# Finding the pressure at which CdSe (zinc blende) has the wanted lattice parameter a

Using PBEsol in VASP, we search for the pressure that brings the lattice parameter a of CdSe (zinc blende) to 5.99 Å, accepting any result within 0.01 Å. We can run the calculation at 0, 1, 2, 3 and 4 GPa, but not at settings between these values.

A first run at 1 GPa yields 6.05 Å. Our current value was too high. Physics helps here: pressure usually shortens the lattice parameters. That fixes the side of the next setting, 2 GPa, and the run there gave 6.02 Å. A linear estimate from the two most recent runs gives about 3.0 GPa. The nearest available setting is 3 GPa, which yields 5.99 Å. This lies close enough to the target value of 5.99 Å, so no further runs are needed.